**Reaching a target volume per atom in Ba2TiSnO6 (P4/mmm) by adjusting the biaxial strain in the (001) plane**

The question is at which biaxial strain in the (001) plane the volume per atom of Ba2TiSnO6 (P4/mmm) reaches 13.62 Å³, within 0.02 Å³. Calculations with PET-MAD-S 1.6+D3(BJ) in UPET are used to answer it. The accessible settings are limited to 0, +0.8, +1.6 and +2.4 %.

At 0 %, the first calculation gives 13.31 Å³. Because stretching a crystal usually gives it more volume, the search can respond to a value that is too low in a definite way. It continues with +0.8 %. That run gives 13.46 Å³.

A linear estimate based on the two most recent runs gives about +1.65 %. The nearest setting available is +1.6 %, and the result there is 13.61 Å³. The target of 13.62 Å³ is thus met within the tolerance. The search ends after three runs.